The question for C (R-3m) is this: at which biaxial strain in the (0001) plane does its density come to 2.21 g/cm³, within 0.01 g/cm³? Calculations with GFN1-xTB in tblite will tell us. Here the choice is limited: a run can be performed at -1.2, 0, +1.2 and +2.4 %, and at no other setting.

Starting at 0 %, we obtain 2.29 g/cm³. We know that stretching a crystal usually lowers its density. With the current value too high, this points us toward +2.4 %, and the run there gives 2.19 g/cm³. Since the target falls between the values found at 0 % and +2.4 %, the next run is at +1.2 %, in between, and it yields 2.24 g/cm³. The target of 2.21 g/cm³ falls between the results for +1.2 % and +2.4 %, two adjacent settings, and neither is close enough to count. We therefore report the closer one, +2.4 %, with 2.19 g/cm³, and note that a linear estimate puts the target at about +1.9 %.